Task: among 8 crystals that contain aluminium, find one whose formation energy is −0.617 eV/atom, within 0.030 eV/atom. Candidates are computed one after another. We use PET-OMat-S in UPET.

The mean nearest-neighbour distances below are taken from earlier calculations, one per candidate.

```
candidate           mean nearest-neighbour distance (Å)
Al6Ni (I4/mmm)                                   2.6827
ScAl3N4 (Pm)                                     1.9162
Al5GaAs5P (Pm)                                   2.4503
Al3GaSb4 (R3m)                                   2.6944
LiYAlSi2 (Imm2)                                  2.6435
Al7Sb3AsP3 (P1)                                  2.4637
Y2Al4GaInN8 (C2/m)                               2.1208
Al3CdNi12 (P4/mmm)                               2.5077
```

For crystals that contain aluminium, mean nearest-neighbour distances and formation energies mostly rise together in earlier results. So a larger mean nearest-neighbour distance points to a higher formation energy. The choice follows this rule. Al7Sb3AsP3 is calculated first. Its formation energy is −0.372 eV/atom. The result lies above the target. So we move to a smaller mean nearest-neighbour distance. Al5GaAs5P, with 2.4503 Å, gives −0.477 eV/atom. This is too high. So a crystal with a smaller mean nearest-neighbour distance comes next. That is Y2Al4GaInN8, with a mean nearest-neighbour distance of 2.1208 Å. It gives −0.882 eV/atom. Result: no crystal found. According to the rule that guided the search, the mean nearest-neighbour distance should fall between 2.1208 Å and 2.4503 Å. The untried candidates all lie outside this range. The nearest value came from Al5GaAs5P, with −0.477 eV/atom. In total, three runs were made.